Picking out a crystal with the right formation energy from crystals of space group Fm-3m that contain oxygen

Which of these 8 crystals of space group Fm-3m that contain oxygen has a formation energy of -3.27 eV/atom, to within 0.04 eV/atom? To find out, we calculate the formation energy for one candidate at a time, using WC in Quantum ESPRESSO.

The following table gives the mean atomic mass of each candidate. These values are known before the search begins.

| candidate | mean atomic mass (u) |
|---|---|
| Sr2ZrTiO6 | 41 |
| Na2TaNbO6 | 42 |
| Ba2NaReO6 | 58 |
| NaRePb2O6 | 72 |
| Rb2TaNbO6 | 54 |
| Ba2ZrTiO6 | 51 |
| Cs2TaNbO6 | 64 |
| K2TaNbO6 | 45 |

Earlier results for crystals of space group Fm-3m that contain oxygen show that those with a higher mean atomic mass mostly have a higher formation energy as well. We can use this to guide our choice among the candidates.

First we take Rb2TaNbO6, for which the formation energy is -2.58 eV/atom. The result is above the target. Moving to a lower mean atomic mass leads to Sr2ZrTiO6, whose mean atomic mass is 41 u. The calculation gives -3.28 eV/atom. This matches the target of -3.27 eV/atom, so this crystal is the one we were looking for. The search took two runs.